For Zr2InMo2Te8 (Imm2), the biaxial strain in the (001) plane is sought at which the volume per atom comes to 29.35 Å³, with a tolerance of 0.03 Å³. Each run is a PBE calculation in VASP 6.6.1. Calculations are available only at -0.5, 0, +0.5 and +1 %.

A first calculation at -0.5 % yields 28.86 Å³. So far the value is too low. It is known that stretching a crystal usually gives it more volume. The next run accordingly used +0.5 % and obtained 29.19 Å³. A straight line through the previous two results crosses the target at about +0.98 %. Taking the nearest available setting, +1 %, yields 29.36 Å³. This satisfies the tolerance around the target 29.35 Å³, and the search concludes after three runs.